# Setting the formation energy of HfTi2Nb3N6 (C2/m) through the share of N replaced by C

At which share of N replaced by C does the formation energy of HfTi2Nb3N6 (C2/m) come to -1.2558 eV/atom, within 0.0400 eV/atom? I answered this with calculations using PBEsol in VASP. Only 0, 16.7, 50, 83.3 and 100 % can be used as settings.

The first run, at 0 %, gives -1.5966 eV/atom. The value from the first run, taken at an end of the range, was too low. The settings left to try all lie on the same side of it. Of these, 16.7 % is next, with a result of -1.4920 eV/atom. A linear estimate from the last two points gives about 54 %, so I chose the nearest available setting, 50 %. This yields -1.2567 eV/atom. This is within the tolerance of the target, so I stopped the search here.